The question here is which of 14 crystals that contain selenium has a mean nearest-neighbour distance of 2.691 Å, within 0.010 Å, with the mean nearest-neighbour distance calculated for one candidate at a time at the rev-vdW-DF2 level in VASP 6.6.1.

Each candidate's mean atomic mass, known from the outset, is collected in the table that follows.

| candidate | mean atomic mass (u) |
|---|---|
| NbW3Se4S4 (Cm) | 90.7 |
| ReWTe2Se2 (P3m1) | 130.5 |
| Mo2TeSe2S (P3m1) | 84.9 |
| WMoTeSe3 (P3m1) | 107.4 |
| ZrSnSeS3 (P3m1) | 64.2 |
| W2Te3Se (Pm) | 138.2 |
| Ge2Sn2TeSeS2 (Pm) | 81.7 |
| WSeO (P-6m2) | 92.9 |
| Mo2Sn2SeS7 (P3m1) | 61.1 |
| Mo4Se3S5 (P3m1) | 65.1 |
| Zr4Te5Se3 (Pm) | 103.3 |
| Bi4Te3Se3 (C2/m) | 145.6 |
| Sn4SeS3 (P1) | 81.2 |
| TaMoTe2Se2 (P-6m2) | 115.0 |

Since earlier results for crystals that contain selenium show that those with a higher mean atomic mass mostly have a larger mean nearest-neighbour distance, the mean atomic mass of each candidate offered a guide to where its mean nearest-neighbour distance would lie. Calculated first, Mo2TeSe2S has a mean nearest-neighbour distance of 2.535 Å. As the result falls short of the target, the search turns to a crystal with a higher mean atomic mass, namely TaMoTe2Se2 (115.0 u), and obtains 2.679 Å. Because the last value is too low, ReWTe2Se2 is chosen next for its higher mean atomic mass of 130.5 u, yielding 2.603 Å. The result for ReWTe2Se2 has moved away from the target, contrary to the rule of thumb, so the mean atomic mass is evidently not all that matters. As the result falls short of the target, the search turns to a crystal with a higher mean atomic mass, namely Bi4Te3Se3 (145.6 u), and obtains 2.977 Å. A straight line through the last two results puts the target at a mean atomic mass of about 134.1 u. Of the remaining candidates, W2Te3Se comes nearest with 138.2 u, and it gives 2.694 Å. This value matches the target of 2.691 Å within the tolerance, so this crystal is the one sought.